### Finding the share of Au replaced by Co at which ThAu2 (P6/mmm) reaches a target mean nearest-neighbour distance

At what share of Au replaced by Co does ThAu2 (P6/mmm) reach a mean nearest-neighbour distance of 2.5375 Å, within 0.0200 Å? Calculations with PET-OMat-S in UPET can answer that, as follows. Only the following settings can be run: 0, 25, 50, 75 and 100 %.

The first run, at 75 %, gives 2.6081 Å. This is too high. One run does not show which direction to move in, so the second run is at 25 %, giving 2.8484 Å. A straight line through the last two runs reaches the target at about 90 %. The nearest available setting is 100 %, which gives 2.5330 Å. That falls within the tolerance around the target, which ends the search.